We want to find the pressure that brings the volume per atom of Fe2BiP (P-6m2) to 14.9 Å³, within 0.1 Å³. The volume per atom is calculated with CHGNet 0.3.0, using the chgnet package. Calculations can be run only at the following settings: 0, 2.5, 5 and 7.5 GPa.

At 0 GPa, the first calculation gives 16.2 Å³. The value so far is too high. Since pressure lowers the volume per atom, the next run moves to 5 GPa, which gives 15.3 Å³. A linear estimate from the last two runs puts the target at about 7.2 GPa. We run the nearest available setting, 7.5 GPa, and get 14.9 Å³. That is within the accepted range of the target, so the search finishes here.

All of the runs described above appear in the table below, listed in order of execution.

| pressure (GPa) | volume per atom (Å³) |
|---|---|
| 0 | 16.2 |
| 5 | 15.3 |
| 7.5 | 14.9 |